## Finding the pressure that gives Zr2Ni (I4/mcm) a chosen c-axis product of resistivity and mean free path

Using r2SCAN in the unnamed plane-wave code, we look for the pressure that brings the c-axis product of resistivity and mean free path of Zr2Ni (I4/mcm) to 16.0 ×10⁻¹⁶ Ω m², within 0.1 ×10⁻¹⁶ Ω m². The runs can only be made at the following settings: 0, 1.5, 3 and 6 GPa.

We start at 0 GPa. This gives 17.4 ×10⁻¹⁶ Ω m². The first run used a setting at one end of the range, and its value came out too high. Only settings on one side remain, so the next run uses 1.5 GPa. It gives 16.9 ×10⁻¹⁶ Ω m². Following a straight line through the last two points, the target should lie near 4.2 GPa. So the next run is at 3 GPa, the closest setting, and gives 16.0 ×10⁻¹⁶ Ω m². This meets the tolerance, and the search finishes.